**A search among crystals that contain lutetium for a wanted band gap**

We seek, among 13 crystals that contain lutetium, a crystal with a band gap of 3.85 eV. A deviation of 0.20 eV is accepted. Each candidate is calculated separately with r2SCAN, using VASP. We begin with known results. Earlier calculations provide the mean nearest-neighbour distance of each candidate, as listed below.

| candidate | structure | mean nearest-neighbour distance (Å) |
|---|---|---|
| LuNbPb2O6 | P4/mmm | 2.18 |
| LuYMgOs | F-43m | 3.02 |
| Lu2BeP2S | P-6m2 | 2.36 |
| LuF3 | P-3m1 | 2.21 |
| LaLuBiSb | R3m | 3.14 |
| Lu2CdPd2 | P4/mbm | 2.84 |
| Lu2O3 | R-3c | 2.19 |
| LuScOs4 | P6_3mc | 2.71 |
| LuTaO4 | Imm2 | 1.99 |
| LuWO4 | Cmmm | 2.00 |
| LuAl4In3O12 | R3 | 1.93 |
| LuIr | CsCl type | 2.89 |
| LuAlO3 | P3m1 | 1.92 |

The choice is guided by a trend. For crystals that contain lutetium, those with a larger mean nearest-neighbour distance mostly show a smaller band gap.

The search starts with LuWO4, which gives 0.00 eV. Too low. We move to a smaller mean nearest-neighbour distance and select LuAlO3, with 1.92 Å. There the value is 3.78 eV. With this result the target is met. The search ends here.